# Finding the biaxial strain in the (001) plane that gives Ta4Nb2N3 (Cm) the wanted density

The task is to find the biaxial strain in the (001) plane that brings the density of Ta4Nb2N3 (Cm) to 12.68 g/cm³, within 0.02 g/cm³, using PET-OMat-S in UPET 0.3.1. Here the choice is fixed in advance: a run is possible at -1, 0, +1 and +2 % and at no other setting.

At 0 %, the first calculation comes out at 12.93 g/cm³. So far the result is too high. We know that stretching a crystal usually lowers its density. That points us to +1 %, which comes out at 12.81 g/cm³.

From a linear estimate based on the last two runs, the target should be near +2.1 %, so the next run is at +2 %, the nearest available, giving 12.68 g/cm³. So we are within the tolerance of the target and can stop here.